This search determines the biaxial strain in its plane that brings the film height of NbMoSe4 (single layer) to 3.34 Å, within 0.01 Å. Calculations use PBE and are performed in CP2K 2026.2. Runs are available only at the following settings: -1.6, -0.8, 0, +0.8 and +1.6 %.

At 0 %, the calculated value is 3.39 Å. Since the value exceeds the target and a single point gives no slope, a run at -1.6 % follows. Result: 3.44 Å. A straight line through the two most recent results crosses the target at approximately +1.60 %. Calculated at +1.6 %: 3.34 Å. The result agrees with the target of 3.34 Å within the tolerance. The search is complete after three runs.